For MnFe2Ni3 (P4/mmm), the biaxial strain in the (001) plane is varied until the volume per atom comes to 10.608 Å³ within 0.010 Å³. Method: PBEsol, program: GPAW 26.7.0. Calculations can be carried out at -1, -0.5, 0, +0.5 and +1 % and at no other settings.

A first run at 0 % gives 10.724 Å³. Because stretching a crystal usually gives it more volume, and the value obtained so far is too high, the search was moved to -1 %. This run gave 10.609 Å³. This meets the target of 10.608 Å³ within the tolerance. No further runs were made.